**Finding the pressure that gives WSnO5 (I4mm) the wanted mean nearest-neighbour distance**

At what pressure does the mean nearest-neighbour distance of WSnO5 (I4mm) come to 1.8103 Å (within 0.0020 Å)? To find out, we ran LDA calculations in the unnamed plane-wave code. Runs can only be done at the following settings: 0, 3, 6 and 12 GPa.

The first run, at 0 GPa, gives 1.8429 Å. So far the result is too high. The physics helps here: pressure usually brings the atoms closer together. Following that, we go to 6 GPa, which gives 1.8243 Å.

The last two runs, joined by a straight line, point to about 10.5 GPa. So we take 12 GPa, the closest available setting, which gives 1.8089 Å. With that, the result is inside the tolerance and no further runs are needed.